I want to find, among 10 crystals of space group R-3, one with a maximum zone-centre phonon frequency without LO shift of 466.79 cm⁻¹, within 10.00 cm⁻¹. I compute the candidates one after another with rVV10 in the unnamed plane-wave code. The table below lists the bulk modulus of each candidate, taken from earlier calculations.

\begin{tabular}{lr}
\hline
candidate & bulk modulus (GPa) \\
\hline
SiBiTe3 & 26 \\
InGeTe3 & 27 \\
ScSiSe3 & 33 \\
SiSbTe3 & 27 \\
Li2ReCl6 & 25 \\
La2MnCdO6 & 137 \\
ZrCu2Cl6 & 21 \\
Cu2GeCl6 & 22 \\
Na2ReCl6 & 19 \\
Cu2SnCl6 & 21 \\
\hline
\end{tabular}

Guide for the search: among crystals of space group R-3, earlier results show that a higher bulk modulus mostly comes with a higher maximum zone-centre phonon frequency without LO shift. My first calculation is for Li2ReCl6. It gives 334.85 cm⁻¹. Too low. The next candidate has a higher bulk modulus: ScSiSe3 (33 GPa). The result is 537.58 cm⁻¹. With the result above the target, I go to a lower bulk modulus and calculate SiBiTe3 (26 GPa). It gives 463.34 cm⁻¹. This crystal is the one I was looking for, so the search ends here.